### The mean nearest-neighbour distance of HfS2 (CdI2 type) as a function of biaxial strain in the (0001) plane, with a search for a target value

I look for the biaxial strain in the (0001) plane at which the mean nearest-neighbour distance of HfS2 (CdI2 type) comes to 2.5344 Å, within 0.0008 Å, using PBE+D3(BJ) in VASP 6.6.1. I could only run the calculations at -1.5, -1, -0.5 and 0 %.

Starting at 0 %, I get 2.5358 Å.

Because stretching a crystal usually moves its atoms apart and the current value is too high, the next setting to try is -0.5 %. It gives 2.5320 Å.

I could not find a setting within the tolerance. -0.5 % and 0 % are adjacent settings whose results bracket 2.5344 Å, yet both miss it. 0 % comes closest, at 2.5358 Å. Interpolating linearly between them puts the target at about -0.18 %.